Question: at which biaxial strain in the (111) plane does the mean nearest-neighbour distance of Li3TlTe3 (Pm-3m) come to 3.0091 Å, within 0.0005 Å? I answer it with PBE calculations in the unnamed plane-wave code. I have no settings other than -0.5, 0, +0.5 and +1 % to work with.

Starting point +1 %. Result: 3.0194 Å. The value so far is too high. Since stretching a crystal usually moves its atoms apart, I moved to 0 %, which gave 3.0126 Å. Drawing a straight line through the last two results, I expect the target at about -0.51 %. At -0.5 %, the nearest setting, the result is 3.0093 Å. This result is within the tolerance, so no further runs are needed.